Searching crystals of space group Cm for a wanted density

Which of 10 crystals of space group Cm has a density of 7.45 g/cm³, within 0.30 g/cm³? We calculate the density with PBEsol in the unnamed plane-wave code, one candidate at a time.

The mean atomic mass of the candidates is already available and is listed here.

| candidate | mean atomic mass (u) |
|---|---|
| LuZr | 133.1 |
| SiSnPbC | 91.5 |
| Y2ScAlN4 | 38.2 |
| In2AuSb3 | 132.0 |
| Al4SbP3 | 40.3 |
| Y2ScGaN4 | 43.6 |
| Al6SbAs4P | 51.2 |
| HfTi2O5 | 44.3 |
| CrNi10W | 68.6 |
| CrRh10W | 105.4 |

When choosing among crystals of space group Cm, it helps that a higher mean atomic mass has mostly gone with a higher density in earlier results for such crystals. We let this guide the search.

Starting with LuZr, we find a density of 8.98 g/cm³. We are too high, which points to a crystal with a lower mean atomic mass. With 105.4 u, CrRh10W fits, and it gives 12.99 g/cm³. CrRh10W did not behave as the rule of thumb suggested: its result moved away from the target. So the mean atomic mass is not the whole story, and we keep searching. We are too high, which points to a crystal with a lower mean atomic mass. With 38.2 u, Y2ScAlN4 fits, and it gives 5.15 g/cm³. Drawing a straight line through the last two results, we expect the target near a mean atomic mass of 57.9 u. The closest remaining candidate is Al6SbAs4P, at 51.2 u, which gives 3.64 g/cm³. The result for Al6SbAs4P moved away from the target, against the rule of thumb, so mean atomic mass is not all that matters. The search goes on. We are too low, which points to a crystal with a higher mean atomic mass. With 91.5 u, SiSnPbC fits, and it gives 7.33 g/cm³. That makes this crystal the one we wanted, and the search is done.